## Which of the crystals of space group Pca2_1 has the wanted minimum direct gap

Here, 8 crystals of space group Pca2_1 are candidates, and the task is to find one whose minimum direct gap is 7.7 eV, within 0.2 eV. Minimum direct gap is calculated for each in turn with GLLB-SC in GPAW. The crystal structures had been relaxed with r2SCAN before these calculations.

Each candidate's mean atomic mass is known beforehand and shown in the table below.

```
candidate  mean atomic mass (u)
InAlN2                       42
ScAlN2                       25
HfSe2                       112
HfO2                         70
ZrO2                         41
AlBN2                        16
GaAlN2                       31
ZrSe2                        83
```

Guiding the choice here is a trend from earlier results for crystals of space group Pca2_1, in which a higher mean atomic mass mostly comes with a smaller minimum direct gap.

1. Starting with ScAlN2, the minimum direct gap comes out as 3.7 eV.
2. Since the result is too low, AlBN2 is chosen for its lower mean atomic mass (16 u). It gives 7.6 eV.

This is within the tolerance of the target, so this crystal is the one sought.